**On the pressure required for a prescribed volume per atom of Al2Ga2SbAs3 (Fmm2)**

Using UPET at the PET-MAD-S 1.6 level, we search for the pressure at which the volume per atom of Al2Ga2SbAs3 (Fmm2) equals 23.452 Å³ within 0.060 Å³. Runs could be performed exclusively at 0, 1, 2, 3 and 4 GPa, and no intermediate settings were considered.

At 0 GPa, the first result is 24.342 Å³.

The current value is too high. As pressure lowers the volume per atom, the appropriate next setting is 2 GPa, for which the calculation returned 23.622 Å³.

The result approached the target without attaining it, and the next setting, 3 GPa, lies further on. It returns 23.298 Å³.

Results for the neighbouring settings 2 GPa and 3 GPa lie on either side of the target of 23.452 Å³, and neither is within the tolerance. The best available setting is thus 3 GPa, which gives 23.298 Å³. Interpolating linearly between the two results yields an estimate of about 2.5 GPa.

The table below lists each of the runs discussed, in the order of execution.

```
pressure (GPa),volume per atom (Å³)
0,24.342
2,23.622
3,23.298
```